The pressure at which the mean nearest-neighbour distance of AlP (zinc blende) comes to 2.3667 Å, within 0.0007 Å, is sought. Calculations were performed with PET-MAD-S 1.6 in UPET. No settings other than 0, 0.5, 1 and 1.5 GPa were considered in the calculations.

First, a run at 1.5 GPa is performed, giving 2.3568 Å.

The next run used 1 GPa, which gave 2.3615 Å. This setting was chosen on the side indicated by physics, since pressure usually brings the atoms closer together and the preceding value was too low.

The target is estimated at about 0.45 GPa by a straight line through the two latest runs. The nearest setting that can be used is 0.5 GPa, and it gives 2.3662 Å.

This value lies within the tolerance, so the search was concluded after three runs.

In the table below, the runs described above are given in chronological order.

\begin{tabular}{lr}
\hline
pressure (GPa) & mean nearest-neighbour distance (Å) \\
\hline
1.5 & 2.3568 \\
1 & 2.3615 \\
0.5 & 2.3662 \\
\hline
\end{tabular}